# ZrZnN2 (P3m1): the share of Zr replaced by Ti that gives a chosen band gap

For ZrZnN2 (P3m1), the share of Zr replaced by Ti is sought at which the band gap equals 1.59 eV to within 0.07 eV. The runs use PBEsol in Quantum ESPRESSO. Calculations can be done at 0, 33.3, 66.7 and 100 % and at no other setting.

The first run, at 66.7 %, gives 1.37 eV. Too low as it stands, the result leaves the direction open, so a second run is made at 33.3 %, giving 1.73 eV. Since 33.3 % and 66.7 % are neighbours and their results bracket 1.59 eV without either falling within the tolerance, the search stops here. Of the two, 33.3 % is closer, at 1.73 eV, and a straight line between them meets the target at about 46 %.